Of 10 crystals that contain molybdenum, one was sought with a band gap of 0.922 eV, within 0.040 eV. The band gap was calculated candidate by candidate, using rSCAN in GPAW. The crystal structures had been relaxed with r2SCAN+D3(BJ) before these calculations.

The mean atomic mass of each candidate was already known:

```
candidate,structure,mean atomic mass (u)
NbWMo2Se8,Pmm2,92
NbMo3Se8,Pmm2,84
MoTeS,R3m,85
Mo2Se3S,P3m1,77
TaMoSeS3,P3m1,75
MoS2,R3m,53
WMoTe2Se2,P-6m2,115
MoSeS,Cm,69
NbW2MoSe8,Pmm2,99
ReMoSe2S2,P-6m2,84
```

Previous results for crystals that contain molybdenum had shown that the band gap was mostly smaller where the mean atomic mass was higher. This was used to pick candidates. The first crystal calculated was MoS2, with a result of 0.969 eV. Since the value was too high, the next candidate needed a higher mean atomic mass. MoSeS, at 69 u, was run and gave 0.932 eV. That matched the target of 0.922 eV within the tolerance, and the search among crystals stopped here.